I went looking among 9 films with (11-20) faces for one with an electron affinity of 3.549 eV (tolerance 0.040 eV), running VASP with r2SCAN on one candidate after another. From earlier calculations, the band gap of each candidate is already known:

| candidate | crystal structure | film | band gap (eV) |
|---|---|---|---|
| GaAlP2(11-20) | P3m1 | 9.6 Å | 2.00 |
| MgSnPbSe3(11-20) | P3m1 | 4.1 Å | 2.24 |
| PbClF(11-20) | P6_3/mmc | 4.3 Å | 4.52 |
| GaInAs2(11-20) | P3m1 | 10.4 Å | 1.27 |
| Zn2SeS(11-20) | P3m1 | 9.7 Å | 2.73 |
| TiSi3C4(11-20) | P3m1 | 6.3 Å | 1.33 |
| InBP2(11-20) | P3m1 | 3.6 Å | 1.10 |
| Al2In3As5(11-20) | R3m | 4.2 Å | 2.04 |
| AlGaPN(11-20) | P3m1 | 7.0 Å | 1.58 |

For films with (11-20) faces, previous results suggest that a larger band gap tends to mean a smaller electron affinity, and I picked candidates accordingly.

For AlGaPN(11-20), my first calculation, I got 3.887 eV. Too high. Next I took Al2In3As5(11-20), whose band gap is larger (2.04 eV), and got 3.536 eV. That makes this the crystal I was after, matching 3.549 eV closely enough.